## Finding the biaxial strain in the (100) plane that gives Y4ZrHfO10 (Amm2) the density we want

Suppose we want the density of Y4ZrHfO10 (Amm2) to be 4.991 g/cm³, give or take 0.010 g/cm³. What biaxial strain in the (100) plane is needed? Calculations with SevenNet-0, using SevenNet 0.13.0, will tell us. Only the following settings are available for the runs: 0, +0.75, +1.5 and +2.25 %.

At +1.5 %, the first run comes out at 5.011 g/cm³. With the value currently too high, we can use the fact that stretching a crystal usually lowers its density. This points us to +2.25 %, which gives 4.963 g/cm³. So no available setting is close enough. The target of 4.991 g/cm³ lies between the results of the neighbouring settings +1.5 % and +2.25 %, both outside the tolerance. We report +1.5 % as the closest, with 5.011 g/cm³, and note that a straight line between the two results reaches the target at about +1.81 %.